For Ca4ZnO5 (I4/mmm), which strain along [001] under uniaxial stress gives a volume per atom of 12.973 Å³, within 0.020 Å³? I find out by running PET-MAD-S 1.6+D3(BJ) calculations in UPET. I can only run the calculations at -3, -1.5, 0, +1.5 and +3 %, so the answer must be picked from these settings.

My first run, at 0 %, gives 12.851 Å³. The current result is too low. I use the fact that stretching a crystal usually gives it more volume to choose the side, and run +3 %. The result is 13.074 Å³.

According to a linear estimate from the last two runs, about +1.6 % should hit the target. The nearest available choice is +1.5 %. It yields 12.960 Å³. Close enough: the search finishes here, after three runs in total.